**Finding the pressure that gives Be (hcp) a chosen volume per atom**

For Be (hcp), we search for the pressure that gives a volume per atom of 7.24 Å³ within 0.04 Å³. The calculations use PBEsol in VASP. Calculations are possible at 0, 4, 8, 12 and 16 GPa and at no intermediate or further settings.

A first calculation at 0 GPa gives 7.86 Å³. The value so far is too high. Since pressure lowers the volume per atom, the next run moves to 8 GPa, which gives 7.41 Å³. A linear estimate from the last two runs places the target near 11.0 GPa. We run at 12 GPa, the closest setting available, and obtain 7.22 Å³. The run at 12 GPa gives 7.22 Å³, which meets the target of 7.24 Å³. The search takes three runs.